### Screening crystals of space group P2/m that contain palladium for a target shear modulus

The target is a shear modulus of 68.20 GPa ± 3.00 GPa. Among 13 crystals of space group P2/m that contain palladium, candidates are calculated one by one using PET-OMat-S (UPET).

From earlier calculations, the candidates have the following volumes per atom:

| candidate | volume per atom (Å³) |
|---|---|
| Cd2Au3Pd2Si3 | 17.980 |
| Ag2Au3Pd2Si3 | 17.245 |
| Au3Pd2Pt2Rh | 16.128 |
| MnFe2Pd3 | 14.202 |
| Fe3Cu4Pd3Pt2 | 13.644 |
| ZrPdTe2S2 | 24.233 |
| PdPtTe2S2 | 22.881 |
| Fe3Ag4Pd3Pt2 | 15.518 |
| Co3Ni4Pd | 11.430 |
| FeNiPd2 | 12.990 |
| Mn4Fe3Pd3Pt2 | 14.055 |
| Co2Ni4PdPt | 12.141 |
| Cu2Au3Pd2Si3 | 15.791 |

The selection is guided by earlier results for crystals of space group P2/m that contain palladium: in these, the shear modulus mostly falls as the volume per atom rises.

The first calculation, for Cu2Au3Pd2Si3, yields 35.05 GPa. The last value lies below the target. Moving to a smaller volume per atom, Co3Ni4Pd (11.430 Å³) is calculated, and 88.26 GPa is obtained. From a linear fit to the last two results, the target corresponds to a volume per atom near 13.074 Å³. FeNiPd2, at 12.990 Å³, is calculated next: 90.66 GPa. The result for FeNiPd2 moved away from the target, contrary to the rule of thumb, indicating that volume per atom is not the only factor. The next candidate, MnFe2Pd3, has a larger volume per atom of 14.202 Å³, chosen because the last result was too high. Its result is 66.11 GPa. This crystal is therefore identified as the one sought, and no further candidates are examined.